This section looks for a band gap of 4.238 eV among 11 crystals of space group P2_1 that contain oxygen, with a tolerance of 0.080 eV. Calculations use r2SCAN in the unnamed plane-wave code and are done one by one.

The table below lists the volume per atom of each candidate from earlier calculations.

\begin{tabular}{lr}
\hline
candidate & volume per atom (Å³) \\
\hline
YTaO4 & 11.85 \\
Mg2AlInP2O10 & 13.21 \\
TiSiO4 & 20.46 \\
HfSiN2O & 15.49 \\
VP2O7 & 12.58 \\
HfSi2GeO8 & 17.66 \\
SiGeN2O & 12.81 \\
ZrHfO4 & 11.67 \\
TiP2O7 & 13.10 \\
HfSiO4 & 20.11 \\
CsPH2O4 & 14.67 \\
\hline
\end{tabular}

Earlier data on crystals of space group P2_1 that contain oxygen show a trend. A larger volume per atom mostly comes with a larger band gap.

The search begins with CsPH2O4. The calculated band gap is 5.966 eV.

Too high. Next is ZrHfO4, whose volume per atom is smaller at 11.67 Å³. The result is 4.271 eV.

This meets the target of 4.238 eV. The search ends here.